Goal: a minimum direct gap of 3.874 eV (within 0.010 eV) for Si3Ge3N8 (Pm), to be reached by adjusting the biaxial strain in the (001) plane. All runs used SCAN in VASP 6.6.1. Before these runs, the structures had been relaxed using r2SCAN. We could run the calculations at -1.5, -0.75, 0, +0.75 and +1.5 %, and at no other settings.

A first calculation at 0 % gave 3.822 eV. Too low. With only one point the direction was not known, so a second run followed at -1.5 %, giving 3.914 eV. From a straight line through the last two points, the target lay at about -0.85 %. At -0.75 %, the nearest available setting, the result was 3.877 eV. This result was close enough to the target of 3.874 eV, within the tolerance, and the search was finished.